The question addressed was at what share of V replaced by W the lattice parameter a of VIr (Cmmm) would be 6.28 Å, with a tolerance of 0.04 Å. It was answered by a series of HSE06 calculations in the unnamed plane-wave code. Only the settings 0, 25, 50, 75 and 100 % were accessible to the calculations.

A first calculation was carried out at 25 % and gave 5.79 Å. The value was below the target. To establish the direction of change, a second run was made at 0 %, and it gave 5.67 Å. The change had been in the wrong direction, so a run at 50 %, on the other side, followed and gave 6.01 Å. Drawing a straight line through the two most recent results gave an estimate of about 90 %. At 100 %, the nearest setting available, the value was 6.53 Å. The last two results, joined by a straight line, pointed to roughly 76 %. Since 75 % was the nearest available setting, the run was made there, giving 6.29 Å. This value satisfied the tolerance set for the target, and the search finished after five runs in total.

Every run mentioned above appears in the following table, arranged in the order of execution.

| share replaced (%) | a (Å) |
|---|---|
| 25 | 5.79 |
| 0 | 5.67 |
| 50 | 6.01 |
| 100 | 6.53 |
| 75 | 6.29 |